At which biaxial strain in the (111) plane does the minimum direct gap of ZnTe (zinc blende) come to 1.107 eV, within 0.010 eV? Calculations with PBE, run in VASP 6.6.1, are used to answer this. The available settings are limited to -1, 0, +1 and +2 %.

A first run at 0 % gives 1.073 eV. The value is too low, and the direction to go is not yet clear. A second run at +2 % gives 0.844 eV. The step went the wrong way, so −1 %, on the other side, is tried next. It gives 1.101 eV. This is close enough to the target. The search was completed in three runs.